The task was to identify which of 12 crystals of three elements has a longitudinal speed of sound of 6.3 km/s within 0.2 km/s. The longitudinal speed of sound was computed successively for individual candidates with PBEsol in VASP 6.6.1. Below, each candidate is listed together with its known mean atomic mass.

```
candidate,structure,mean atomic mass (u)
Y3Zn2Au,P4/mmm,99
TaInPt,half-Heusler,164
ZrAl2Ru3,P-3m1,75
TaNbB2,P4/mmm,74
K2PtI4,P4/mmm,112
CaCdF4,P4/mmm,38
Ag2HgI4,P-42m,132
GaIn4As5,I-4,90
YGaO3,R3c,41
Al3PN2,I-4m2,23
YAsO4,I4_1/amd,38
TaSbO5,P2/m,55
```

Among crystals of three elements, a higher mean atomic mass has mostly been found together with a lower longitudinal speed of sound in earlier results, and the selection of candidates was guided accordingly.

The first candidate, TaSbO5, gives a longitudinal speed of sound of 6.0 km/s.

With the value below the target, the search moved to YGaO3, a crystal with a lower mean atomic mass (41 u), which gives 6.2 km/s.

The result for YGaO3, 6.2 km/s, lies within the tolerance, and the search ends after two runs.